Out of 16 crystals of three elements, we wanted the one whose minimum direct gap is 3.41 eV, give or take 0.20 eV. Each candidate was calculated in turn with PBE, using VASP 6.6.1.

We already have the mean nearest-neighbour distance of each candidate from previous calculations. They are:

| candidate | structure | mean nearest-neighbour distance (Å) |
|---|---|---|
| AgPSe2 | C2/m | 2.40 |
| ZrSnO4 | I4_1/amd | 1.99 |
| K2SnF6 | P-3m1 | 2.19 |
| Tl3As5O9 | P31m | 1.92 |
| ScGaO3 | R32 | 2.02 |
| YInN2 | P3m1 | 2.21 |
| Zr3SiO8 | Amm2 | 1.92 |
| BaWO4 | I4_1/a | 1.97 |
| Ca4PdO6 | R-3c | 2.18 |
| Al2CO | P-6m2 | 2.01 |
| Na3NbSe4 | I-43m | 2.67 |
| Si3GeO8 | Immm | 1.79 |
| Al5InN6 | R32 | 1.92 |
| NaAgSe | I4/mmm | 2.62 |
| Sc2HgS4 | P-42m | 2.48 |
| NbCuO3 | R-3c | 2.00 |

Earlier results for crystals of three elements show that those with a larger mean nearest-neighbour distance mostly have a smaller minimum direct gap. That gives a sensible way to choose which candidate to try.

1. I started with NaAgSe, which gives 2.01 eV.
2. Too low, so the next choice is a crystal whose mean nearest-neighbour distance is smaller. That is AgPSe2, at 2.40 Å, and it comes out at 0.20 eV.
3. Against expectation, the result for AgPSe2 is further from the target. The mean nearest-neighbour distance is evidently not the whole story, so the search continues. Since the value falls short, the next candidate is Si3GeO8, whose mean nearest-neighbour distance of 1.79 Å is smaller. The result is 3.52 eV.

This crystal is the answer, since its result is within the tolerance of the target.